The pressure that brings the mean nearest-neighbour distance of Ti4AlCoN2 (P-6m2) to 2.220 Å ± 0.001 Å is sought, using r2SCAN in VASP. The answer must come from runs at 0, 1.5, 3 and 4.5 GPa, since these are the only settings that can be computed.

The first run, at 0 GPa, gives 2.230 Å. The value is too high. Since pressure usually brings the atoms closer together, the next run uses 1.5 GPa, which gives 2.225 Å. A straight-line estimate gives about 3.0 GPa. The nearest setting, 3 GPa, yields 2.220 Å. The target is met within the tolerance, which ends the search.